### Searching among crystals that contain boron for a given maximum zone-centre phonon frequency without LO shift

The task is to find, among 12 crystals that contain boron, a crystal whose maximum zone-centre phonon frequency without LO shift is 412.6 cm⁻¹, with a tolerance of 30.0 cm⁻¹. Each candidate is calculated in turn using PET-OMat-S in UPET.

Previous calculations provide the mean nearest-neighbour distance of each candidate, and the table below gathers them together.

```
candidate         mean nearest-neighbour distance (Å)
FeCoB2 (I-4m2)                                   1.96
In4BAs2P3 (R3m)                                  2.44
InBSbN (R3m)                                     1.90
GaBBi4Sb2 (P3m1)                                 2.74
MnFe2CoB4 (Pm)                                   1.97
BaMoB2O6 (R-3)                                   1.59
Fe2CoPtB4 (Pm)                                   1.98
Y4Ga3BN8 (Pm)                                    1.92
InB3N4 (P-6m2)                                   1.62
In3BN4 (R-3m)                                    2.20
BaPt2B2 (I4/mmm)                                 2.44
Ti4Mo2BN (P-3m1)                                 2.32
```

For crystals that contain boron, previous results indicate that the maximum zone-centre phonon frequency without LO shift is mostly lower where the mean nearest-neighbour distance is larger. The search makes use of this when choosing the next crystal.

The search begins with InB3N4, for which the calculation gives 1227.5 cm⁻¹.

As the result lies above the target, the next choice is In4BAs2P3, with a larger mean nearest-neighbour distance of 2.44 Å. It gives 597.4 cm⁻¹.

Assuming a straight line through the last two results gives an estimated mean nearest-neighbour distance of 2.68 Å. Of the candidates still open, GaBBi4Sb2, with 2.74 Å, is closest. It gives 395.3 cm⁻¹.

This crystal is therefore the one we were looking for, and no further candidates need checking.